Selection of crystals of two elements by minimum direct gap

Among 14 crystals of two elements, one is sought whose minimum direct gap equals 4.6 eV to within 0.1 eV. Candidates are calculated in turn with LDA, using PySCF. Structural relaxation preceded these calculations and was carried out with rev-vdW-DF2. As a guide, the table below gives the mean atomic mass, which is known for every candidate:

| candidate | structure | mean atomic mass (u) |
|---|---|---|
| AlN | P-6m2 | 20.5 |
| MoS2 | P6_3/mmc | 53.4 |
| WSe2 | P6_3/mmc | 113.9 |
| PbBr2 | P6_3mc | 122.3 |
| SiC | zinc blende | 20.0 |
| GeSe | wurtzite | 75.8 |
| GeS | wurtzite | 52.3 |
| BP | P-6m2 | 20.9 |
| BN | zinc blende | 12.4 |
| MoSe2 | P6_3/mmc | 84.6 |
| BN | Fmm2 | 12.4 |
| PbO | P4/nmm | 111.6 |
| BN | R3m | 12.4 |
| HgS | P3_221 | 116.3 |

Among crystals of two elements, a higher mean atomic mass has generally gone together with a smaller minimum direct gap in earlier results, and the search makes use of this.

The search begins with GeSe. Its minimum direct gap is calculated to be 1.1 eV.

This is too low, so a crystal with a lower mean atomic mass is taken next: BN (zinc blende), whose mean atomic mass is 12.4 u. It gives 8.7 eV.

The last two results, joined by a straight line, suggest a mean atomic mass of about 46.6 u. Among the candidates not yet calculated, GeS (52.3 u) is closest. It gives 1.3 eV.

Since the value is too low, AlN is calculated next, its mean atomic mass (20.5 u) being lower. The result is 1.9 eV.

As the result falls short of the target, the next candidate should have a lower mean atomic mass. SiC, with 20.0 u, gives 4.6 eV.

This crystal is the one sought, and the search concludes after five runs.